At which biaxial strain in the (001) plane does the density of GeBiSbTe4 (C2/m) reach 6.754 g/cm³, within 0.010 g/cm³? We answer this with PBE calculations in VASP 6.6.1. The calculations can be run at -2, -1, 0, +1 and +2 % and at no other settings.

At -2 %, the calculation gives 7.045 g/cm³. Stretching a crystal usually lowers its density. With the value so far too high, the search continues at -1 %, which yields 6.988 g/cm³. A straight line through the last two runs reaches the target at about +3.1 %. The nearest available setting is +2 %, which gives 6.755 g/cm³. This is within the tolerance, so the search ends.